For VWSi4 (C2/m), the strain along [010] under uniaxial stress giving a density of 7.330 g/cm³ within 0.005 g/cm³ is located with PBEsol calculations in Quantum ESPRESSO. The accessible settings are limited to 0, +1, +2 and +3 %.

The first run, at 0 %, gives 7.427 g/cm³. Because stretching a crystal usually lowers its density, a value that is too high calls for +2 %. This gives 7.363 g/cm³.

A linear estimate from the last two runs puts the target at about +3.0 %. The nearest setting available is +3 %, which gives 7.332 g/cm³. The target of 7.330 g/cm³ is thus met within tolerance, after three runs.